The band gap of SnS2 (CdI2 type) as a function of shear strain between [1-100] and [11-20]: locating a target value

The aim here is to find the shear strain between [1-100] and [11-20] at which the band gap of SnS2 (CdI2 type) comes to 1.25 eV, within 0.01 eV. Each step is an LDA calculation run in PySCF 2.15.1. We take the structures as relaxed with HSE06+D3, a separate method from the one behind the tabulated values. Calculations are available only at 0, +1.2, +2.4 and +3.6 %, so the answer has to be one of these settings.

A first calculation at +2.4 % yields 1.19 eV. Too low so far. Since one run alone does not show which way to go, a second one follows at +1.2 %, yielding 1.25 eV. We have thus reached 1.25 eV within the tolerance, and the search finishes here.